### Search over biaxial strain in the (001) plane for a target mean nearest-neighbour distance of KMgF3 (cubic perovskite)

The question addressed is at which biaxial strain in the (001) plane the mean nearest-neighbour distance of KMgF3 (cubic perovskite) reaches 2.201 Å, within 0.001 Å. This is answered by PBE calculations in VASP. Only the settings 0, +1.2, +2.4 and +3.6 % are available for the runs.

A first run was made at 0 %, giving 2.191 Å. The result so far is too low. Given that stretching a crystal usually moves its atoms apart, the appropriate next setting is +2.4 %, and the value obtained with it is 2.201 Å. As the target is reached within the tolerance, the search is stopped. Two runs were made in all.